## Biaxial strain in the (0001) plane required for a target minimum direct gap in AlGa5N6 (P31m)

The question is which biaxial strain in the (0001) plane brings the minimum direct gap of AlGa5N6 (P31m) to 2.86 eV, within 0.04 eV. Calculations with HSE06@PBE in GPAW 26.7.0 answer it. Structures: relaxed with PBEsol prior to these calculations. Runs are available only at 0, +1.5, +3 and +4.5 %.

First run, at +1.5 %: 3.37 eV. Above target, direction not yet known. A second run at +4.5 % yields 2.87 eV. The target was 2.86 eV. This result is within tolerance, and the search stops here.